Target: an in-plane stress of -6.98 GPa for Mg4VN4 (P-43m), within 0.70 GPa. The setting varied is biaxial strain in the (001) plane, and the in-plane stress is calculated with PBEsol using VASP. Runs are available only at -2.4, -1.2, +1.2 and +2.4 %.

A first calculation at -1.2 % returns -3.46 GPa. Current result: too high. It is known that more stretching needs more tensile stress. That points to -2.4 %, which gives -7.18 GPa. Since this is within tolerance, the search ends after two runs.